Calculations with PET-OMAD-S in UPET 0.3.1 are used to find out which share of N replaced by As brings the bulk modulus of BN (zinc blende) to 127.19 GPa, to within 10.00 GPa. It should be kept in mind that runs are possible only at 0, 25, 50, 75 and 100 %.

The value at 25 %, the first setting tried, is 264.20 GPa. The value is above the target. Since a single run does not show the direction, a second run at 0 % is needed, and it gives 363.70 GPa. A linear estimate from the last two runs gives about 59 %. The next run is therefore made at 50 %, the nearest available setting, and gives 195.61 GPa.

Drawing a straight line through the last two results puts the target at about 70 %. The closest available setting is 75 %, and there the value is 172.65 GPa. The direction was right, but the step was not large enough, so 100 % is tried next and gives 133.71 GPa. Since this lies within the tolerance, no further runs are needed.